Which crystal has a mean nearest-neighbour distance of 1.616 Å, within 0.040 Å? There are 15 crystals that contain scandium to choose from. We calculate the mean nearest-neighbour distance for one at a time, with PET-MAD-S 1.6 in UPET.

The mean atomic mass of each candidate is already known. It is listed below.

| candidate | structure | mean atomic mass (u) |
|---|---|---|
| Sc2Br3Cl3 | Pm | 54.5 |
| Sc3AlGa3N7 | Cm | 33.5 |
| Y3Sc2InN6 | P3m1 | 46.3 |
| Ba6MgSc | P-6m2 | 111.7 |
| ScBiO3 | P6_3/mmc | 60.4 |
| Y2Sc3AlN6 | C2/m | 35.3 |
| YScGa2N4 | R-3m | 41.2 |
| ScPO4 | I4_1/amd | 23.3 |
| ScAlInN3 | I4mm | 38.1 |
| Sc2Ga2InN5 | R-3m | 41.4 |
| ScAlN2 | Pca2_1 | 25.0 |
| ScSb | rock salt | 83.4 |
| Sc2GaN3 | C2/m | 33.6 |
| YScAs2 | P4/mmm | 70.9 |
| LuSc2F9 | Cmmm | 36.3 |

For crystals that contain scandium, earlier results link the two properties: a higher mean atomic mass mostly comes with a larger mean nearest-neighbour distance. This tells us which candidate to try.

1. Start with ScBiO3. Its mean nearest-neighbour distance is 2.238 Å.
2. This is too high. So we pick a crystal with a lower mean atomic mass: Sc3AlGa3N7, with 33.5 u. It gives 2.082 Å.
3. The result lies above the target. So we turn to ScPO4, which has a lower mean atomic mass of 23.3 u. Its value is 1.641 Å.

This is the crystal sought. We found it after three runs.